## Matching a target transverse speed of sound within a set of crystals that contain antimony

We search 13 crystals that contain antimony for a crystal with a transverse speed of sound of 1.58 km/s, accepting deviations up to 0.06 km/s. Each candidate is calculated separately with PET-OMAD-S in UPET. The table below gives, for each candidate, the mean nearest-neighbour distance obtained in earlier calculations.

| candidate | structure | mean nearest-neighbour distance (Å) |
|---|---|---|
| InSbS2 | R-3m | 2.8290 |
| BaSbCl | Cc | 2.8979 |
| RhSb2Se8 | P-1 | 2.5394 |
| Al2SbAs | Pmc2_1 | 2.5136 |
| AuPdSnSb | P3m1 | 2.7460 |
| Ga6Sb5P | Cm | 2.5466 |
| TaZnSb2 | R3m | 2.6311 |
| In5SbAs4 | Imm2 | 2.6534 |
| AlGaSbP | I-4m2 | 2.4605 |
| In6SbAsP4 | C222 | 2.5843 |
| Na3SbS3 | R3c | 2.6204 |
| AlGa4In3Sb8 | Pm | 2.6823 |
| AlGa2InSb4 | P-42m | 2.6792 |

Since earlier results for crystals that contain antimony show a lower transverse speed of sound mostly accompanying a larger mean nearest-neighbour distance, this relation serves as a guide in the search.

1. The calculation for Na3SbS3, the first candidate, yields 2.30 km/s.
2. To bring the value down toward the target, a crystal with a larger mean nearest-neighbour distance is chosen next: AuPdSnSb, at 2.7460 Å, which gives 1.59 km/s.

Since the value falls inside the tolerance, the search ends here with this crystal as the one sought.